Tuning the strain normal to the plane of WMo (Cmmm) by varying the biaxial strain in the (001) plane

A value of the biaxial strain in the (001) plane is looked for at which the strain normal to the plane of WMo (Cmmm) lies within 0.200 % of -1.004 %. The calculations are done in SIESTA 5.4.2 with LDA. The choice of settings is limited, since a run can be set up only at -2, -1, +1 and +2 %.

To begin with, a calculation is made at -2 %. It gives 1.915 %. So far the result is too high. It is known that a crystal that is stretched in a plane usually gets thinner across it. Accordingly, +1 % is tried next, and -0.978 % is obtained. The required accuracy has been reached, and the search is finished with two runs.